### A screen of single layers that contain sulfur for a chosen effective electron mass

Which of 11 single layers that contain sulfur has an effective electron mass of 0.55 mₑ, within 0.02 mₑ? To answer this, we run LDA calculations in VASP, one candidate at a time.

Earlier calculations supply the minimum direct gap for all candidates, and I list them here.

| candidate | minimum direct gap (eV) |
|---|---|
| PbS | 1.467 |
| HfS2 | 1.885 |
| GeS | 1.357 |
| Ba2GeSnS4 | 0.567 |
| MgSnP2S6 | 2.243 |
| PtSnS4 | 1.708 |
| WSeS | 1.890 |
| Ga4TeSe2S | 1.506 |
| NbSI2 | 0.422 |
| Bi2Te2S | 1.147 |
| PtSnSeS3 | 1.570 |

The choice follows a trend from earlier results. In single layers that contain sulfur, the effective electron mass is mostly larger when the minimum direct gap is larger.

The search opens with WSeS, which gives 0.66 mₑ.

This is above the target, so we pick a crystal with a smaller minimum direct gap next: PtSnSeS3, with a minimum direct gap of 1.570 eV. It gives 0.56 mₑ.

This matches 0.55 mₑ within the tolerance, so the search ends here after two runs.